# Identification of a crystal with a specified effective hole mass among crystals of four elements

The search concerns which of 10 crystals of four elements has an effective hole mass of 0.509 mₑ to within 0.080 mₑ. Candidates are evaluated one by one using PBE in VASP 6.6.1. For each candidate, the band gap obtained in earlier calculations is summarised in the table below.

\begin{tabular}{lrr}
\hline
candidate & structure & band gap (eV) \\
\hline
Sc2AlGa2N5 & I4mm & 0.381 \\
Ti2SnPb3O9 & Cm & 2.209 \\
Zr2HfTiO8 & Cm & 2.841 \\
TiGeSn2O8 & Cmm2 & 1.669 \\
ScAlGaN3 & Imm2 & 1.640 \\
Sr4NbBiO8 & C2/m & 0.434 \\
MgZn2CdS4 & P-42m & 1.973 \\
LaTaSn2O6 & R-3 & 2.470 \\
ZrHfSi2O8 & Cmm2 & 2.881 \\
YSc2GaN4 & I4/mmm & 0.545 \\
\hline
\end{tabular}

The choice of candidates is guided by earlier results for crystals of four elements, in which those with a larger band gap mostly show a larger effective hole mass.

The search begins with Zr2HfTiO8, for which an effective hole mass of 3.572 mₑ is calculated. Since this result is too high, a crystal with a smaller band gap is selected next: Sr4NbBiO8, with 0.434 eV, which gives 0.305 mₑ. Taking a straight line through the preceding two results, a band gap near 0.584 eV is predicted. Among the remaining crystals, YSc2GaN4 (0.545 eV) is nearest and yields 0.403 mₑ. Since this result is too low, a crystal with a larger band gap is selected next: ScAlGaN3, with 1.640 eV, which gives 0.484 mₑ. With this value, the target of 0.509 mₑ is reached, and this crystal was taken as the answer after four runs.